**Screening crystals of space group I-4 for a prescribed band gap**

Which of the 9 crystals of space group I-4 has a band gap of 1.6 eV? A result within 0.1 eV is accepted, and the band gap is obtained for each candidate separately from revPBE calculations in GPAW. All structures used here had been relaxed beforehand, with PBE. The following table gives the known mean atomic mass of every candidate.

```
candidate   mean atomic mass (u)
MgZnCd2Se4                  78.8
CaHfTiPbO6                  57.0
TaOsSb2O8                   61.9
TaOsBi2O8                   76.4
BeSO4                       17.5
Mg2SiSnN4                   31.4
MgZnCd2Te4                 103.1
GaPSe4                      69.4
MgZnCd2S4                   55.3
```

The selection is guided by earlier results for crystals of space group I-4, in which a higher mean atomic mass mostly accompanies a smaller band gap. The first candidate chosen is MgZnCd2S4. Its band gap is calculated as 1.9 eV. This is too high, so a crystal with a higher mean atomic mass is taken next: CaHfTiPbO6, whose mean atomic mass is 57.0 u. It gives 2.6 eV. Against expectation, CaHfTiPbO6 has taken the search further from the target. Thus the mean atomic mass alone does not decide the outcome, and further candidates must be tried. As the result is too high, GaPSe4 is taken next, its mean atomic mass of 69.4 u being higher. The calculation gives 1.5 eV. The crystal sought has thus been found, after three runs.